We want the maximum atomic spin moment of MnB2 (P6/mmm) to come to 1.96 μB, give or take 0.01 μB, by changing the pressure. Each run is a calculation with PBEsol in FLEUR MaX-R8.1. Only the following settings are available for runs: 0, 5, 10, 15 and 20 GPa.

We begin at 0 GPa and obtain 2.18 μB. The result at the extreme setting exceeds the target, which leaves settings on a single side. Of these, 10 GPa is the next to run, and it returns 2.06 μB. The linear estimate from the last two runs is about 18.3 GPa. The nearest setting we can use is 20 GPa, and it yields 1.96 μB. We have reached the target of 1.96 μB within the tolerance, which ends the search.